**Searching crystals of space group P-3m1 for a given minimum direct gap**

The question: which of 9 crystals of space group P-3m1 has a minimum direct gap of 3.28 eV, within 0.10 eV? We calculate the minimum direct gap with PBE+D3(BJ) in SIESTA 5.4.2, one candidate at a time. We start from known values. Earlier calculations give the following mean nearest-neighbour distances:

```
candidate,mean nearest-neighbour distance (Å)
Ga2TeSe,2.530
CaCd2P2,2.683
CaCd2As2,2.776
CuAg2Br3,2.770
Mg2ZnO3,2.113
CaCd2Sb2,2.950
CaMg2Bi2,2.994
La2O3,2.438
Lu2SO2,2.332
```

We can use a trend from earlier results. For crystals of space group P-3m1, the minimum direct gap is mostly smaller where the mean nearest-neighbour distance is larger. We begin with CaCd2P2, which gives 1.06 eV. Since the result is below the target, we pick Lu2SO2, with a smaller mean nearest-neighbour distance of 2.332 Å. Result: 3.33 eV. Close enough to 3.28 eV. This crystal is the one we were after.